The target is a minimum direct gap of 1.0 eV ± 0.2 eV. Among 9 crystals of space group C2, candidates are calculated one by one using PBE (unnamed code).

Previously calculated volumes per atom for all candidates are as follows.

```
candidate  volume per atom (Å³)
Si2GeSnO8                 16.26
ZrSi2O6                   16.33
TiSi2O6                   15.33
Sn3Se2O4                  25.80
GeC2O6                     9.27
ZnHg2S3                   25.34
HfSi2O6                   16.21
ZnHg2Te3                  31.85
Ti3Se2O4                  25.29
```

Earlier results for crystals of space group C2 show that a larger volume per atom mostly accompanies a smaller minimum direct gap. This trend guides the choice of candidates.

The search starts with HfSi2O6: 5.3 eV. This is above the target, so the next candidate has a larger volume per atom: ZnHg2Te3, with a volume per atom of 31.85 Å³. It gives 0.9 eV. The crystal therefore matches the target of 1.0 eV within tolerance, after two runs.